Locating the strain along [11-20] under uniaxial stress at which CoO (R-3m) reaches a set density

The aim is to find the strain along [11-20] under uniaxial stress at which CoO (R-3m) has a density of 7.26 g/cm³, to within 0.01 g/cm³. Calculations use PBEsol in VASP 6.6.1. The available runs cover -3.6, -2.4, -1.2 and 0 % and no other settings.

The first run, at 0 %, gives 7.13 g/cm³. So far the result is too low. It is known that stretching a crystal usually lowers its density. This points to -2.4 % as the next setting, which yields 7.21 g/cm³. From the last two runs, a linear estimate gives -3.9 %. At -3.6 %, the closest available setting, the result is 7.26 g/cm³. That meets the target of 7.26 g/cm³ within the tolerance. The search ends after three runs.